We want to find the strain along [001] under uniaxial stress that brings the band gap of SrTiO3 (I4/mcm) to 1.987 eV, within 0.004 eV. The band gap is calculated with PBEsol, using Quantum ESPRESSO. The available settings are limited to -1.5, 0, +1.5 and +3 %, and no runs are possible between or beyond them.

At 0 %, the first calculation gives 1.950 eV. Since the result is too low and the direction is not known from a single run, we try +1.5 %. This gives 1.977 eV. The value approached the target without reaching it, so the next run moves on to +3 %. It gives 1.989 eV. That is within the accepted range of the target, so the search finishes here. By interpolation between the runs, the setting for exactly 1.987 eV is about +2.75 %.